Which of the crystals of three elements has the band gap we want?

Among 9 crystals of three elements, the aim is one with a band gap of 1.31 eV, give or take 0.10 eV. The band gap is calculated with PBE+D3 in CP2K for one candidate after another. The structures themselves come from an earlier relaxation with PBEsol. Each candidate comes with a known mean atomic mass, shown in the following table.

\begin{tabular}{lrr}
\hline
candidate & structure & mean atomic mass (u) \\
\hline
MgZn2O3 & P3m1 & 34 \\
Cd5SeS4 & R3m & 77 \\
ZnCd2Te3 & Cm & 112 \\
AlGa2N3 & Cmc2\_1 & 35 \\
SiGeO4 & Pc & 27 \\
Al4InP5 & R3m & 38 \\
InCu3O2 & R-3m & 56 \\
Al5In2Sb7 & I-4m2 & 87 \\
Ga2BiSb & R3m & 118 \\
\hline
\end{tabular}

Among crystals of three elements, a higher mean atomic mass has mostly gone together with a smaller band gap in earlier results, and that pattern guides the search.

To begin, Al5In2Sb7 is calculated. Its band gap is 0.91 eV. Since the value is below the target, Cd5SeS4 follows, its mean atomic mass of 77 u being lower. It returns 0.76 eV. Here Cd5SeS4 goes the wrong way, which shows that mean atomic mass is not the whole story. The search continues. To bring the value up, a crystal with a lower mean atomic mass is chosen: InCu3O2, at 56 u. It gives 0.00 eV. The result for InCu3O2 moved away from the target, against the rule of thumb, so mean atomic mass is not all that counts. The search goes on. To bring the value up, a crystal with a lower mean atomic mass is chosen: MgZn2O3, at 34 u. It gives 1.25 eV. This is the crystal the search was looking for, found after four runs.